Crystals of four elements screened for a given transverse speed of sound

The question is which of 12 crystals of four elements has a transverse speed of sound of 1.39 km/s, within 0.08 km/s. The transverse speed of sound is calculated for one candidate at a time with MACE-MPA-0 in MACE.

For reference, volume per atom is listed below for all candidates, taken from calculations made earlier.

\begin{tabular}{lrr}
\hline
candidate & structure & volume per atom (Å³) \\
\hline
TiAlNiRu & P4mm & 13.5 \\
Zn4Te2SeS & Pmm2 & 25.8 \\
Zn4Cd3HgSe8 & R3m & 26.9 \\
MgSnPbSe3 & P3m1 & 26.3 \\
Rb2K2Br2O & I4/mmm & 34.4 \\
Al5InP4N2 & Pm & 17.7 \\
CdHgTeSe & P3m1 & 33.6 \\
KLiTa2S6 & Cmmm & 21.8 \\
Zn3Cd2Se4S & R3m & 25.5 \\
Ga3In5Sb4P4 & Pm & 28.8 \\
ZrTi2VSi8 & Pmm2 & 14.5 \\
PtIr3Si2Ge2 & Amm2 & 14.5 \\
\hline
\end{tabular}

Earlier results for crystals of four elements show that those with a larger volume per atom mostly have a lower transverse speed of sound. This was used to guide the choice of candidates.

The first candidate is KLiTa2S6, for which 2.81 km/s is obtained. Too high a value is found, so the search moves to a larger volume per atom. For CdHgTeSe, with 33.6 Å³, 1.42 km/s is obtained. The target of 1.39 km/s is met within the tolerance, so this crystal is the one that was looked for.